The band gap of crystals of space group P4/nmm: a search for a wanted value

Among 8 crystals of space group P4/nmm, we look for one whose band gap is 2.560 eV, to within 0.100 eV. Each candidate is calculated separately with r2SCAN, using VASP 6.6.1.

For reference, we list the formation energy of each candidate. These values come from earlier calculations.

| candidate | formation energy (eV/atom) |
|---|---|
| ZrSiS | −1.3644 |
| NaAlSi | −0.1530 |
| LaMgScO4 | −3.3435 |
| MgSnO2 | −1.9778 |
| PdSiGe | 0.0090 |
| NaSrInHg | −0.3699 |
| BaSrZrTiO6 | −3.5511 |
| NaSrP | −0.7825 |

Among crystals of space group P4/nmm, a higher formation energy has mostly gone together with a smaller band gap in earlier results. This helps us decide which candidate to try next. We start the search with NaSrP and obtain 0.698 eV. This is too low, so we turn to a crystal with a lower formation energy: LaMgScO4, whose formation energy is −3.3435 eV/atom. It gives 2.588 eV. That matches the target of 2.560 eV, so this is the crystal we wanted, and the search is complete after two runs.